Among 14 crystals that contain bismuth, we looked for a crystal with a band gap of 3.05 eV, within 0.10 eV. Each candidate was calculated separately with r2SCAN+D3(BJ) in GPAW.

The formation energy of each candidate was already known from earlier calculations and is listed below.

| candidate | formation energy (eV/atom) |
|---|---|
| CsMgBiH6 (P3m1) | 0.0704 |
| Bi8Se3S (P3m1) | −0.1856 |
| BiTeCl (P6_3mc) | −0.7046 |
| In5BiTe9 (Cm) | −0.3590 |
| InBi2SbS6 (Cm) | −0.4855 |
| Lu2Bi2AsCl (P3m1) | −0.7480 |
| Bi2Se3 (R-3m) | −0.4351 |
| NaBiF4 (R-3m) | −2.6954 |
| BiClO (P4/nmm) | −1.4662 |
| SiGeBi2Cl2 (Pmm2) | 0.0196 |
| BiSbI6 (P312) | −0.7285 |
| BiS2 (P6_3/mmc) | −0.0202 |
| BiI (zinc blende) | 0.5283 |
| Bi6Te7Se2 (C2/m) | −0.2876 |

For crystals that contain bismuth, earlier results had shown that the formation energy and the band gap mostly moved in opposite directions, with a higher formation energy giving a smaller band gap. We relied on this when choosing.

Bi6Te7Se2 was taken first, and its band gap came out at 0.74 eV.

The value fell short of the target, so the search turned to a crystal with a lower formation energy, BiClO at −1.4662 eV/atom. The result was 2.98 eV.

This crystal met the requirement, and no further candidates were checked.